Problem: at which strain along [010] under uniaxial stress does the volume per atom of ZnP2O6 (Cc) reach 14.11 Å³, within 0.01 Å³? We answer this with calculations using PET-OMat-S in UPET. Runs are possible only at the settings -1, -0.5, 0, +0.5 and +1 %.

A first calculation at +0.5 % yields 14.15 Å³. The value so far is too high. We know that stretching a crystal usually gives it more volume. This tells us which side to search. The next setting is -0.5 %, and it gives 14.06 Å³. From the last two points, a straight line predicts the target at roughly +0.06 %. We choose 0 %, which is closest. The result is 14.11 Å³. The result at 0 %, 14.11 Å³, is close enough to 14.11 Å³. We stop after three runs.